## SnS2 (single layer): search over biaxial strain in its plane for a target film height

The question was at which biaxial strain in its plane the film height of SnS2 (single layer) came to 2.957 Å, within 0.006 Å. This was answered by LDA calculations in CP2K. The runs were limited to -2.4, -1.2, 0, +1.2 and +2.4 %. No other settings were possible.

The series began at 0 %, with a result of 2.930 Å. Since the value was too low and one run gave no direction, the next run was placed at -2.4 %. Result: 2.986 Å.

From a straight line through the last two points, the target lay at about -1.2 %. At -1.2 %, the nearest available setting, the result was 2.958 Å. The result lay within the tolerance, so the search stopped there.